The strain along [010] under uniaxial stress needed for a target mean nearest-neighbour distance in TiNbW2Si4 (Pmm2)

Goal: find the strain along [010] under uniaxial stress that brings the mean nearest-neighbour distance of TiNbW2Si4 (Pmm2) to 2.5945 Å, give or take 0.0010 Å. Method: PBEsol, code: Quantum ESPRESSO 7.5. Only -1, 0, +1 and +2 % are available as settings for a run.

A first calculation at 0 % yields 2.5871 Å.

The current result is too low. It helps to recall that stretching a crystal usually moves its atoms apart. Following that, we moved to +2 %, with a result of 2.6038 Å.

A linear estimate from the last two runs points to about +0.9 %. We run at the closest available setting, +1 %, and get 2.5952 Å.

The run at +1 % gives 2.5952 Å, within tolerance. We needed three runs to get there.

The runs described above are listed below in the order in which they were made.

| strain (%) | mean nearest-neighbour distance (Å) |
|---|---|
| 0 | 2.5871 |
| 2 | 2.6038 |
| 1 | 2.5952 |